Adjusting the biaxial strain in the (110) plane to reach a set maximum zone-centre phonon frequency without LO shift in ZrSiO4 (I4_1/amd)

At which biaxial strain in the (110) plane does the maximum zone-centre phonon frequency without LO shift of ZrSiO4 (I4_1/amd) come to 1001.97 cm⁻¹, within 5.00 cm⁻¹? This was determined from r2SCAN calculations performed in the unnamed code. Runs are available at 0, +1.5, +3 and +4.5 % and at no other settings.

The first run was performed at 0 % and gave 1011.59 cm⁻¹. An extreme setting was used for the first run, and its value exceeded the target. The remaining candidates therefore all lay to one side of it. Moving to +1.5 % gave 988.82 cm⁻¹. Although the target of 1001.97 cm⁻¹ is bracketed by the results for 0 % and +1.5 %, two neighbouring settings, neither lies within the tolerance, so the search stops without a match. The closest result is 1011.59 cm⁻¹, obtained with 0 %. Interpolating linearly, the target would be reached at roughly +0.6 %.